Using PBE in GPAW 26.7.0, I calculate the effective electron mass of 15 crystals of four elements one at a time until one reaches 0.47 mₑ within 0.02 mₑ. For the structures, I used the result of a relaxation with PBEsol done before these runs.

Earlier calculations provide the band gap for all candidates, as follows.

| candidate | band gap (eV) |
|---|---|
| MgZn2CdSe4 (Pm) | 1.320 |
| AlGaAsP (Pm) | 1.245 |
| Li3AlGa2O6 (C2/m) | 4.562 |
| AlGa2InP4 (Amm2) | 1.178 |
| AlGaInAs3 (Imm2) | 0.551 |
| K2MgH2F2 (I4/mmm) | 4.751 |
| BaHf2PbO6 (Pmm2) | 3.574 |
| Na2TaNbO6 (P4/m) | 1.993 |
| AlInCu2O4 (P2/m) | 1.036 |
| ZrHfPb2O6 (P4mm) | 2.204 |
| ScAlIn2As4 (P3m1) | 0.588 |
| Y3Ga2InN6 (Cm) | 1.309 |
| RbHSO4 (P2_1/c) | 5.747 |
| GePbTeS (R3m) | 0.459 |
| Ba2ZrSnO6 (Fm-3m) | 4.188 |

I choose the next candidate using a trend seen earlier for crystals of four elements: where the band gap is larger, the effective electron mass is mostly larger as well.

1. First I calculate ScAlIn2As4 and get 0.08 mₑ.
2. Below the target. A crystal with a larger band gap comes next, Ba2ZrSnO6 with 4.188 eV, giving 0.46 mₑ.

The result lies within the tolerance, so this crystal is the one sought.